Identifying a crystal with the target substitution energy among arsenic-doped crystals

Which of 11 arsenic-doped crystals has a substitution energy of 1.1 eV within 0.1 eV? The substitution energy is calculated with LDA in VASP 6.6.1, one candidate at a time. The table lists the change in volume per atom of each candidate from previous calculations.

```
candidate	crystal structure	defect	change in volume (%)
Hg3Te2Se	P3m1	As-doped, cell of 24 atoms	-0.8
Ge3Sn	Pmn2_1	As-doped, cell of 32 atoms	-0.8
ZnS	R3m	As-doped, cell of 24 atoms	1.1
LiTaO3	R3c	As-doped, cell of 40 atoms	2.4
AlGa4P5	R3m	As-doped, cell of 30 atoms	0.8
Sn4SeS7	R3m	As-doped, cell of 24 atoms	0.1
Si5Sn3	R3m	As-doped, +1.6% biaxial strain in the (0001) plane, cell of 32 atoms	-0.2
Sn2SeS3	P3m1	As-doped, cell of 24 atoms	-0.4
W2Si3Ge	I4_1md	As-doped, cell of 24 atoms	1.0
La2Sb	I4/mmm	As-doped, cell of 30 atoms	-1.3
SiGe	P3m1	As-doped, cell of 36 atoms	0.2
```

Earlier results for arsenic-doped crystals show that those with a larger change in volume per atom mostly have a higher substitution energy, which guides the choice.

First, As-doped SiGe is calculated, giving 0.5 eV.

A larger change in volume per atom should raise the result, so As-doped AlGa4P5 (0.8 %) is calculated next, giving 0.3 eV.

As-doped AlGa4P5 moved away from the target despite the rule of thumb, showing that the change in volume per atom does not decide alone. The search continues. Since the result is too low, we turn to a larger change in volume per atom and take As-doped W2Si3Ge (1.0 %). It gives 1.0 eV.

The search therefore ends here, with this crystal as the one sought.